### Searching crystals that contain zinc for a wanted effective electron mass

Here we search among crystals. There are 15 crystals that contain zinc to choose from. We want an effective electron mass of 0.31 mₑ (within 0.02 mₑ). Each calculation uses Quantum ESPRESSO with PBE and covers one candidate.

We already know the band gap of every candidate from earlier calculations. Here they are.

| candidate | structure | band gap (eV) |
|---|---|---|
| ScZn3InO6 | R3m | 1.3 |
| ZnS | wurtzite | 2.1 |
| Zn6CdHgSe8 | Cm | 0.4 |
| BaZnNF | P4/nmm | 1.6 |
| Zn4CdTe4S | Imm2 | 0.9 |
| Rb2BaZnF6 | P4/mmm | 4.1 |
| ZnPb3Te3Se | R3m | 0.6 |
| ZnAl2P2I2 | P1 | 0.9 |
| Ta2Zn2O7 | C2/m | 3.4 |
| MgZn3Se4 | P-43m | 1.4 |
| Zn3Al2GaTl3O12 | Cm | 0.7 |
| Zn4TeSe2S | Aem2 | 1.1 |
| ZnCd2TeSe2 | P3m1 | 0.5 |
| MgZnSnO4 | Pmma | 1.3 |
| Mg2ZnCdSe4 | Pm | 1.5 |

We can use a trend seen in crystals that contain zinc. Those with a larger band gap mostly have a larger effective electron mass.

We begin with ZnCd2TeSe2. Its calculated effective electron mass is 0.06 mₑ.

Since the value is too low, a crystal with a larger band gap is chosen next. This is MgZn3Se4, with 1.4 eV, and it gives 0.12 mₑ.

With the result below the target, the search moved to BaZnNF, whose band gap is larger at 1.6 eV, and obtained 0.31 mₑ.

That is our crystal. In total we made three runs.